## Search over pressure for a specified density of states near the Fermi level of SrAl2PbO6 (P4/mmm)

We require the pressure that brings the density of states near the Fermi level of SrAl2PbO6 (P4/mmm) to 0.44 states/eV per atom (tolerance 0.01 states/eV per atom). Runs were made with GPAW 26.7.0 at the PBEsol level. Only the settings 0, 4, 8, 12 and 16 GPa are available for calculation.

At 4 GPa the result is 0.51 states/eV per atom. This is too high, and a single run does not show which way to go, so a second run was made at 0 GPa. It gives 0.55 states/eV per atom. A straight line through the last two runs suggests 11.0 GPa. The nearest setting that can be used is 12 GPa, giving 0.44 states/eV per atom. The result is within tolerance of the target of 0.44 states/eV per atom, and the search closes here.